Solving for the biaxial strain in the (010) plane at which Y2TaNbO8 (C2) reaches a target density

Task: find the biaxial strain in the (010) plane that brings the density of Y2TaNbO8 (C2) to 6.215 g/cm³. The result may deviate by 0.020 g/cm³. We compute with SevenNet-l3i5 in SevenNet. We can run the calculation at -2.4, -1.2, 0, +1.2 and +2.4 %, and at no other setting.

At +2.4 %, the first run yields 6.124 g/cm³. The value so far is too low. We know that stretching a crystal usually lowers its density. The next setting is therefore 0 %. It gives 6.309 g/cm³. Draw a straight line through the last two points. It meets the target near +1.2 %. At +1.2 %, the closest setting, we get 6.218 g/cm³. The result is close enough to 6.215 g/cm³. No further run is needed.